Here's a search for the share of Sr replaced by Ba at which Sr2ZrO4 (I4/mmm) has a volume per atom of 15.594 Å³ (tolerance 0.060 Å³). All runs are PBEsol, done in VASP. Keep in mind that runs are only possible at 0, 25, 50, 75 and 100 %, so the answer has to be one of those settings.

I started at 75 % and got 16.256 Å³. The value is above the target, but a single run doesn't show the direction. A second run at 25 % gives 15.608 Å³. That sits within the tolerance of the target, so no further runs are needed. Total: two runs.